# Finding the biaxial strain in the (100) plane that gives SrLaGaO4 (I4mm) the volume per atom we want

At which biaxial strain in the (100) plane does SrLaGaO4 (I4mm) reach a volume per atom of 13.613 Å³, within 0.010 Å³? I worked this out with PBE calculations in SIESTA. Keep in mind that the calculations can only be done at -1.5, -1, -0.5 and 0 %.

The first run, at 0 %, gave 13.775 Å³. With the current value too high, and given that stretching a crystal usually gives it more volume, the sensible next step was -0.5 %. It produced 13.691 Å³.

A straight line through the last two runs reaches the target at about -0.96 %. The nearest setting available is -1 %, which gave 13.608 Å³. With that, the target of 13.613 Å³ is met within the tolerance, and the search is done.

The table that follows lists the same runs again, in the order in which they were made.

| strain (%) | volume per atom (Å³) |
|---|---|
| 0 | 13.775 |
| -0.5 | 13.691 |
| -1 | 13.608 |